The task is to find, among 13 point defects in crystals that contain nitrogen, one whose substitution energy is 1.983 eV to within 0.300 eV. Each candidate is calculated in turn with LDA in VASP.

The following table gives the change in volume per atom for each candidate, as obtained in earlier calculations.

| candidate | crystal structure | defect | change in volume (%) |
|---|---|---|---|
| GaIn2N3 | P3m1 | Hg-doped, cell of 36 atoms | 1.844 |
| AlInSbN | R3m | C-doped, cell of 28 atoms | -0.307 |
| HfTiN2 | P4/mmm | Sn-doped, cell of 32 atoms | 2.062 |
| YSc2AlN4 | Pmmm | C-doped, cell of 32 atoms | 0.685 |
| ZrHfCN | P3m1 | S-doped, cell of 36 atoms | 2.453 |
| Sc2VN3 | P-3m1 | Cd-doped, cell of 24 atoms | 4.134 |
| HfTi2CN2 | P-3m1 | V-doped, cell of 24 atoms | -0.752 |
| TaNb3CN3 | P4mm | Ti-doped, cell of 32 atoms | -0.670 |
| Ga2PN | P-4m2 | O-doped, cell of 32 atoms | 0.680 |
| TaNbN2 | Pmm2 | C-doped, cell of 32 atoms | 0.259 |
| Ti2Nb2CN3 | I4/mmm | B-doped, cell of 32 atoms | 0.875 |
| Mg2SiGeN4 | Pc | C-doped, cell of 32 atoms | 1.173 |
| AlGaPN | P3m1 | As-doped, −1% biaxial strain in the (0001) plane, cell of 32 atoms | 0.411 |

Earlier results for point defects in crystals that contain nitrogen show that those with a larger change in volume per atom mostly have a higher substitution energy. We use this to guide the choice.

We begin with O-doped Ga2PN, which gives -1.928 eV. Since we are below the target, we move to a larger change in volume per atom. The candidate is S-doped ZrHfCN (2.453 %), and it gives 1.814 eV. This crystal meets the target of 1.983 eV within the tolerance, so it is the one we were looking for. The search took two runs.